**Matching the band gap of W3MoSe3S5 (Pm) to a target by changing the pressure**

Calculations with rev-vdW-DF2 in VASP 6.6.1 are used to find at which pressure the band gap of W3MoSe3S5 (Pm) comes to 0.773 eV, within 0.020 eV. Runs are possible only at 0, 2, 4, 6 and 8 GPa.

The search begins at 0 GPa, which gives 0.902 eV. The first run was at an end of the available range, and the result came out too high. This leaves settings on one side only. The next choice is 4 GPa, which gives 0.677 eV.

A linear estimate from the last two runs puts the target near 2.3 GPa. We run at 2 GPa, the closest setting, and get 0.771 eV. The value 0.771 eV at 2 GPa meets the target of 0.773 eV. This took three runs.